**Selecting from crystals with the Heusler structure that contain rhenium by density of states near the Fermi level**

Which of 11 crystals with the Heusler structure that contain rhenium has a density of states near the Fermi level of 1.149 states/eV per atom? A deviation of up to 0.050 states/eV per atom is accepted. The density of states near the Fermi level is computed with PBEsol in VASP, for one crystal after another. Earlier calculations give the mean nearest-neighbour distance for every candidate. They are listed below.

| candidate | mean nearest-neighbour distance (Å) |
|---|---|
| TiRe2Mo | 2.6795 |
| GaCoRe2 | 2.5747 |
| GaPt2Re | 2.6926 |
| V2RuRe | 2.5883 |
| Co2ReSi | 2.4759 |
| Fe2ReSi | 2.4736 |
| Hf2ZnRe | 2.8199 |
| Ru2ReSi | 2.6004 |
| Ta2RuRe | 2.7328 |
| Ni2ReSn | 2.6059 |
| Co2ReGe | 2.5112 |

For crystals with the Heusler structure that contain rhenium, earlier results show a trend. Where the mean nearest-neighbour distance is larger, the density of states near the Fermi level is mostly lower. The choice of candidates follows this trend.

1. The first candidate is Ta2RuRe. Its density of states near the Fermi level comes out as 0.648 states/eV per atom.
2. This result is too low. The next candidate therefore has a smaller mean nearest-neighbour distance. It is Ni2ReSn, with a mean nearest-neighbour distance of 2.6059 Å. Its result is 1.127 states/eV per atom.

This is the crystal the search was looking for. It was found after two runs.